### Strain along [100] under uniaxial stress needed to reach a target volume per atom in Al2Ga4As3P3 (Pm)

For Al2Ga4As3P3 (Pm), the question is which strain along [100] under uniaxial stress gives a volume per atom of 22.87 Å³, within 0.02 Å³. Calculations with GFN1-xTB, run in tblite, are used to answer it. Keep in mind that runs exist only for 0, +1.2, +2.4 and +3.6 %, so the answer must be one of these settings.

The search starts at 0 %, and the value there is 22.61 Å³.

The value so far is too low. Since stretching a crystal usually gives it more volume, the next setting to try is +1.2 %, which gives 22.73 Å³.

Drawing a straight line through the last two points gives about +2.6 % for the target. The nearest setting we can use is +2.4 %. It gives 22.86 Å³.

This is within the tolerance, so the search ends here.